From a set of 16 crystals of space group R3m, a crystal with a mean nearest-neighbour distance of 1.937 Å (tolerance 0.050 Å) is sought. The calculations are carried out with PBE in VASP 6.6.1, for one candidate at a time.

The table below gives the known mean atomic mass for every candidate.

| candidate | mean atomic mass (u) |
|---|---|
| AlB4N5 | 14.0 |
| BaZrO2 | 65.1 |
| Mg2Zn3Cd2Te7 | 97.3 |
| LiYNCl | 36.3 |
| Fe3SbO7 | 36.5 |
| In3B2Sb4P | 88.4 |
| Ga2In2SbP3 | 73.0 |
| Si3Ge5Sn2 | 68.5 |
| Zr2GaNi8Ag | 69.1 |
| Ga3CoN | 56.4 |
| HgPbBiAs | 172.9 |
| Ga3B2Sb2P3 | 56.7 |
| BaCO3 | 39.5 |
| V3RuO6 | 35.0 |
| InAu2BiSb2 | 160.2 |
| ZnAlInS4 | 47.9 |

In earlier results for crystals of space group R3m, those with a higher mean atomic mass have, for the most part, a larger mean nearest-neighbour distance. The selection of candidates takes this into account. AlB4N5 is taken as the starting candidate, and its mean nearest-neighbour distance is found to be 1.576 Å. With the value too low, Ga3CoN is chosen next for its higher mean atomic mass of 56.4 u. The calculation returns 1.952 Å. The result is within the tolerance, and the search ends with this crystal.